Which strain along [0001] under uniaxial stress brings the net spin moment per atom of VSn2 (P6_422) to 0.18 μB, within 0.01 μB, can be answered with PBEsol calculations in VASP, and that is what was done here. We can run the calculation at 0, +1.2, +2.4 and +3.6 % and at no other setting.

Starting at 0 %, the calculation yields 0.15 μB. The first run used the setting at the very end of the range, and its result was too low, so the search continued with the settings on the only side left, beginning with +2.4 %. It gave 0.22 μB. Drawing a straight line through the two most recent points puts the target near +1.0 %, so the next run is at +1.2 %, the closest setting available, and it yields 0.18 μB. With 0.18 μB at +1.2 %, the target of 0.18 μB is reached within tolerance, which took three runs.

Putting the runs together in the order they were made gives the following table.

```
strain (%),net moment per atom (μB)
0,0.15
2.4,0.22
1.2,0.18
```